Matching a wanted minimum direct gap across crystals of two elements

Target: a minimum direct gap of 2.1 eV within 0.1 eV, among 11 crystals of two elements. Each candidate is calculated in turn with LDA in VASP. The structures used had been relaxed with r2SCAN+D3(BJ).

Candidates and their known mean atomic mass:

```
candidate	structure	mean atomic mass (u)
C5Cl4	P2_1/c	22
C5F4	P2_1/c	15
H4C5	P2_1/c	7
C5Br4	P2_1/c	42
IrBr3	C2/m	108
Te2C	Pnma	89
BiS2	C2/m	91
TeCl	C2/m	82
HC	Pbca	7
SiP2	Pbam	30
HgBr2	Cmc2_1	120
```

In earlier results for crystals of two elements, mean atomic masses and minimum direct gaps mostly move in opposite directions: a higher mean atomic mass usually means a smaller minimum direct gap. This guides the choice.

For TeCl, the first candidate, minimum direct gap is 0.8 eV. Since the target is undershot, the next candidate is C5Br4, whose mean atomic mass is lower at 42 u, and it returns 1.8 eV. A straight line through the last two results puts the target at a mean atomic mass of about 30 u. Nearest among those left is SiP2 (30 u), giving 1.0 eV. Against the rule of thumb, the result for SiP2 moved away from the target. Mean atomic mass alone does not decide it. Search continues. Since the target is undershot, the next candidate is HC, whose mean atomic mass is lower at 7 u, and it returns 4.4 eV. Linear estimate: mean atomic mass of about 23 u. Closest remaining candidate C5Cl4 (22 u) gives 2.1 eV. Match found after five runs: this crystal meets 2.1 eV within tolerance.